### Finding the pressure that gives VMoSi3Ge (Amm2) a chosen lattice parameter c

The goal here is to find the pressure at which VMoSi3Ge (Amm2) has a lattice parameter c of 7.836 Å, within 0.003 Å. We answer this with r2SCAN, using VASP 6.6.1. The runs can only be made at the following settings: 0, 1.5, 3 and 4.5 GPa.

The first run, at 0 GPa, gives 7.875 Å. To correct a value that is too high, we use the fact that pressure usually shortens the lattice parameters. This leads to 3 GPa, and the run gives 7.842 Å. The value moved toward the target, though not far enough. So we continue to 4.5 GPa, which gives 7.826 Å. The search ends without a match. Between 3 GPa and 4.5 GPa the result passes 7.836 Å, yet both values stay outside the tolerance. The best available choice is 3 GPa, which gives 7.842 Å. A linear estimate places the target at about 3.6 GPa.